Among 17 boron-doped crystals, one with a change in volume per atom of -1.649 %, within 0.200 %, was sought. Each candidate was calculated in turn with SevenNet-l3i5 in SevenNet 0.13.0.

The distance to the site's neighbours of each candidate was known from earlier calculations and is listed below.

```
candidate   crystal structure                     defect  mean distance to neighbours (Å)
Ti2CN                    R-3m  B-doped, cell of 28 atoms                           2.1845
Si10GeC                    Cm  B-doped, cell of 36 atoms                           2.0634
Zr6CN3                     R3  B-doped, cell of 30 atoms                           2.4002
Nb2CN                    Amm2  B-doped, cell of 24 atoms                           2.2700
MgSiO3                   C2/c  B-doped, cell of 40 atoms                           1.5143
GaAlN2                     Cm  B-doped, cell of 32 atoms                           1.6941
Ti2Pt2SiGe                R3m  B-doped, cell of 24 atoms                           2.5148
SiGe2Pb                 P-4m2  B-doped, cell of 32 atoms                           2.1035
ScZr3N4                 Pm-3m  B-doped, cell of 32 atoms                           2.3340
LaCO                     C2/m  B-doped, cell of 24 atoms                           1.3779
SiO2                       C2  B-doped, cell of 24 atoms                           1.4751
TaNbC                    P3m1  B-doped, cell of 27 atoms                           2.2429
Ge3Sn                     R3m  B-doped, cell of 28 atoms                           2.2435
BeF2                   P6_222  B-doped, cell of 27 atoms                           1.4019
Ge2SnC3                    Cc  B-doped, cell of 36 atoms                           2.1606
Hf5C2N3                  R-3m  B-doped, cell of 30 atoms                           2.3335
TiSiC2                   P3m1  B-doped, cell of 36 atoms                           1.8137
```

The choice of the next candidate was guided by earlier results for boron-doped crystals: in these, a larger distance to the site's neighbours was mostly found together with a larger change in volume per atom.

The search began with B-doped MgSiO3, whose change in volume per atom came out as -2.568 %.

To raise the value, a larger distance to the site's neighbours was needed. B-doped TiSiC2, with a distance to the site's neighbours of 1.8137 Å, came next and gave -1.766 %.

This was the crystal that had been looked for, and the search ended after two runs.